### Finding the biaxial strain in the (001) plane that gives AlF3 (ReO3 type) a chosen band gap

The goal is to find the biaxial strain in the (001) plane that gives AlF3 (ReO3 type) a band gap of 7.766 eV, within 0.030 eV. Calculations with PBEsol in ABINIT are used for this. The calculations can only be done at -2, -1, 0, +1 and +2 %.

The first run, at 0 %, gives 7.643 eV. The first result is too low. It is not yet clear which way to go. To find out, a run at −2 % follows. It gives 7.902 eV.

The last two runs define a straight line. This line reaches the target at roughly −0.9 %. The run at the nearest setting, −1 %, gives 7.776 eV. The result matches 7.766 eV within the tolerance. So the search stops after three runs.